Which of 13 crystals that contain chlorine has a minimum direct gap of 4.6 eV, within 0.1 eV? The minimum direct gap is calculated with HSE03 in VASP, one candidate at a time. Prior to these calculations, the structures were relaxed with PBEsol.

For every candidate, the mean atomic mass is known in advance, as listed here.

```
candidate,mean atomic mass (u)
SrHCl (P6_3/mmc),41.4
CaHCl (P6_3/mmc),25.5
YCl3 (P6_3/m),48.8
K3Mo2ClO7 (P6_3/mmc),35.1
Cs2GaAuCl6 (Fm-3m),74.5
Mg2BrCl3 (P-6m2),39.1
BaHCl (P6_3/mmc),57.9
Cs2TeBr3Cl3 (R3m),82.2
K2SnCl6 (Fm-3m),45.5
Rb2TeBr3Cl3 (R3m),71.6
Cs4TaGaCl12 (R-3m),67.1
AlCuAsCl (R3m),50.2
Cs4NbGaCl12 (R-3m),62.2
```

Earlier results for crystals that contain chlorine show that a higher mean atomic mass mostly comes with a smaller minimum direct gap. This trend guides the choice of candidates. Candidate 1 is Cs2GaAuCl6, and the result is 0.3 eV. Since the value falls short of the target, a crystal with a lower mean atomic mass is chosen next. This is CaHCl, at 25.5 u, which gives 4.6 eV. The search ends here, since this crystal meets the target within the tolerance.